The search determines the share of Br replaced by I at which the lattice parameter c of CaBr2 (Pnnm) reaches 4.670 Å to within 0.010 Å, using PET-OMat-S calculations in UPET. Values exist only at 0, 12.5, 62.5, 75 and 100 %, with no intermediate settings.

The search starts at 0 %, with 4.393 Å. A value below the target at the outermost setting leaves settings on one side only. The next, 12.5 %, yields 4.423 Å. A further step, to 62.5 %, yields 4.563 Å. Going further in the same direction, the run at 75 % gives 4.579 Å. The last step went the right way but not far enough, so 100 % is next, giving 4.668 Å. As this lies within the tolerance, no further runs are needed. The search took five runs.

All runs are summarized below in the order in which they were carried out.

| share replaced (%) | c (Å) |
|---|---|
| 0 | 4.393 |
| 12.5 | 4.423 |
| 62.5 | 4.563 |
| 75 | 4.579 |
| 100 | 4.668 |